We want the biaxial strain in the (111) plane at which ZnSe (zinc blende) has a mean nearest-neighbour distance of 2.4500 Å, give or take 0.0006 Å. The runs below use AM05 in VASP 6.6.1. The settings available are -1, 0, +1 and +2 %. No other values can be run.

A first calculation at +2 % comes out at 2.4517 Å. At this point the result is too high. The physics helps here: stretching a crystal usually moves its atoms apart. So 0 % is the sensible next step, and it returns 2.4479 Å.

From the last two results, a straight line hits the target at roughly +1.1 %. The nearest setting, +1 %, gives 2.4502 Å. That meets the target within the tolerance, and the search ends here.